Exercise: tuning the pressure of AlN (rock salt) through the volume per atom

The pressure of AlN (rock salt) depends on the volume per atom. We look for the volume per atom at which it equals 5.7 GPa, within 0.6 GPa. All runs use revPBE in the unnamed plane-wave code. Runs are possible only at the settings 8.204, 8.375, 8.421 and 8.668 Å³.

Step 1: run at 8.421 Å³. The value is 3.8 GPa. Physics helps here: a smaller volume means a higher pressure. The current value is too low. So we move to 8.204 Å³. Its result is 10.9 GPa.

The linear estimate is 8.363 Å³. Of the available settings, 8.375 Å³ is nearest. It yields 5.3 GPa. The result at 8.375 Å³, 5.3 GPa, is close enough to 5.7 GPa. We stop after three runs.

The table that follows repeats each run described above. The runs are given in the order in which they were made.

```
volume per atom (Å³)  pressure (GPa)
8.421                            3.8
8.204                           10.9
8.375                            5.3
```